### Searching crystals that contain tin for a target volume per atom

This search goes through 14 crystals that contain tin looking for a volume per atom of 24.681 Å³ within 0.700 Å³. The volume per atom of each candidate comes from a separate SCAN calculation in VASP 6.6.1. To guide the choice, here is the known mean atomic mass of each candidate.

| candidate | structure | mean atomic mass (u) |
|---|---|---|
| Sr2ZrSnO6 | Fm-3m | 48.12 |
| Ni2RuSn | Heusler | 84.29 |
| NiAuPdSn | P3m1 | 120.20 |
| SnBr2 | rutile | 92.84 |
| Si3Sn | R3m | 50.74 |
| SiSn3 | P3m1 | 96.05 |
| SnTe | rock salt | 123.16 |
| Si2Ge3Sn2C | Pmm2 | 65.44 |
| Ge7Sn | P3m1 | 78.39 |
| PdSn4 | Ccce | 116.25 |
| GeSn | P-3m1 | 95.67 |
| SnSiO4 | Cmmm | 35.13 |
| CuSn | NiAs type | 91.13 |
| Nb2SnC | P6_3/mmc | 79.13 |

Earlier results for crystals that contain tin show that those with a higher mean atomic mass mostly have a larger volume per atom. This guides which candidate to try next. Our first calculation is for SiSn3, with a result of 31.029 Å³. We need to come down, so we try Ge7Sn, whose mean atomic mass of 78.39 u is lower. The calculation gives 24.386 Å³. Since the value is within the tolerance, this is the crystal the search was meant to find.